The aim is to identify the biaxial strain in the (100) plane for which VWC2 (Pmm2) exhibits a density of 11.044 g/cm³ within 0.020 g/cm³. The calculations employ PET-MAD-S 1.6 as implemented in UPET 0.3.1. Runs could be performed exclusively at -2.25, -1.5, -0.75 and 0 %, and no intermediate settings were considered.

The search starts at −1.5 % and returns 11.184 g/cm³. The value obtained so far is too high. Since stretching a crystal usually lowers its density, the next run used −0.75 %, which gave 11.041 g/cm³. This value lies within the tolerance, and the search therefore ends after two runs. An interpolation between the calculated points places exactly 11.044 g/cm³ at about −0.766 %.